# Search among crystals that contain hafnium for a given mean nearest-neighbour distance

This entry records a search among 13 crystals that contain hafnium for one with a mean nearest-neighbour distance of 2.003 Å, to within 0.030 Å. Candidates are calculated one after another using r2SCAN in VASP. The mean atomic mass is already known for every candidate and is listed below.

| candidate | mean atomic mass (u) |
|---|---|
| HfO2 (Pca2_1) | 70.16 |
| Hf2Nb2CN3 (P4mm) | 74.60 |
| HfTaAlC (P6_3mc) | 99.61 |
| HfRu5N6 (P-6m2) | 63.99 |
| Zr4HfCN4 (R3m) | 61.14 |
| HfTiSiGe (Pm) | 81.77 |
| Ba4Zr2HfTiO12 (I4mm) | 57.51 |
| HfCu (CsCl type) | 121.02 |
| Li2HfTeO6 (R3) | 41.60 |
| KHf2BiO6 (Fm-3m) | 70.11 |
| KScHf2O6 (Amm2) | 53.70 |
| Zr2Hf2CN3 (P3m1) | 74.18 |
| Hf3NbAl12 (Im-3m) | 59.51 |

For crystals that contain hafnium, previous results indicate that the mean nearest-neighbour distance is mostly larger when the mean atomic mass is higher. This is used to order the candidates.

The search began with HfCu. Its mean nearest-neighbour distance came out as 2.782 Å.

As the value is too high, the search moved to a lower mean atomic mass, choosing HfRu5N6 (63.99 u). The calculation gave 1.971 Å.

The straight line through the two latest results met the target at a mean atomic mass of about 66.24 u, and KHf2BiO6, at 70.11 u, was the nearest candidate left. It gave 2.216 Å.

After three runs, no crystal meeting the condition has been found. The results and the search rule together place the mean atomic mass of the wanted crystal between 63.99 u and 70.11 u, a range that no remaining candidate occupies. Nearest to the target of 2.003 Å was HfRu5N6, with 1.971 Å.